## Which biaxial strain in the (001) plane gives the target strain normal to the plane in ZnSe (zinc blende)

At which biaxial strain in the (001) plane does the strain normal to the plane of ZnSe (zinc blende) reach 1.49 %, to within 0.40 %? Calculations with r2SCAN in GPAW answer this. The available settings are -3, -1.5, +1.5 and +3 %, and no others.

The search begins at +1.5 %, which gives -1.78 %. So far the result is too low. It is known that a crystal that is stretched in a plane usually gets thinner across it. The search therefore moves to -3 %, which gives 3.43 %. The last two runs, joined by a straight line, point to about -1.3 %. The run is made at -1.5 %, the nearest setting, and gives 1.73 %. That meets the target: at -1.5 % the value is 1.73 %, against 1.49 %, after three runs.